The aim is to find, among 11 crystals that contain indium, one with an effective electron mass of 0.087 mₑ within 0.020 mₑ. Candidates are calculated one after the other with HSE06 in VASP 6.6.1.

The table below lists the minimum direct gap of each candidate from earlier calculations.

\begin{tabular}{lrr}
\hline
candidate & structure & minimum direct gap (eV) \\
\hline
InBN2 & R3m & 2.051 \\
In2O3 & R-3c & 2.797 \\
In2BP3 & Imm2 & 1.327 \\
InP & wurtzite & 1.474 \\
InAuS2 & R-3m & 2.139 \\
ZnInAsSe & R3m & 0.974 \\
InCuSi2O6 & R3 & 2.453 \\
MgZrInIr & F-43m & 1.873 \\
Ba2Al3InO8 & P3 & 4.713 \\
In2AgAsSe2 & I-4m2 & 0.570 \\
CaInAsO & P6\_3mc & 1.587 \\
\hline
\end{tabular}

Among crystals that contain indium, a larger minimum direct gap has mostly gone with a larger effective electron mass in earlier results, and the search uses this as a guide.

The search begins with InCuSi2O6. Its effective electron mass is 0.364 mₑ. This lies above the target. With its smaller minimum direct gap of 1.327 eV, In2BP3 is calculated next and gives 0.336 mₑ. The result exceeds the target. The next candidate therefore has a smaller minimum direct gap: In2AgAsSe2 (0.570 eV), which gives 0.060 mₑ. A linear estimate from the last two results places the target near a minimum direct gap of 0.644 eV. The closest remaining candidate is ZnInAsSe, at 0.974 eV, with 0.076 mₑ. With a result inside the tolerance, this is the crystal sought, found after four runs.